**Target lattice parameter b for Zr2Hf5N7 (C2/m): a search over pressure**

Question: what pressure gives Zr2Hf5N7 (C2/m) a lattice parameter b of 3.1775 Å, within 0.0020 Å? The runs below use PET-OMAD-S as implemented in UPET 0.3.1. Runs are available at 0, 3, 6 and 9 GPa and at no other settings.

The first run, at 0 GPa, gives 3.1883 Å. My current result is too high, and pressure usually shortens the lattice parameters. I therefore chose 6 GPa and obtained 3.1646 Å.

Drawing a straight line through the last two results puts the target near 2.7 GPa. At 3 GPa, the nearest setting, I obtain 3.1765 Å. It matches the target of 3.1775 Å within the tolerance. Search complete.